Finding the pressure at which NaF (rock salt) has a given minimum direct gap

The task is to find the pressure at which NaF (rock salt) has a minimum direct gap of 10.83 eV. A deviation of 0.04 eV is allowed. Each run is a calculation with G0W0@PBE, done in ABINIT 10.8.3. Structure relaxation was done earlier, with PBEsol. A calculation is possible at 0, 1.5, 3, 4.5 and 6 GPa, but at no other setting.

Start with 0 GPa. The calculation returns 10.71 eV.

Step 2. The value from the first run is too low. That run used an end setting, so all remaining settings lie on one side of it. We take 1.5 GPa next. The result is 10.89 eV. No setting meets the tolerance. The target 10.83 eV falls between the results for 0 GPa and 1.5 GPa, which are neighbouring settings. The closer of the two is 1.5 GPa. It gives 10.89 eV. A linear estimate puts the target at about 1.0 GPa.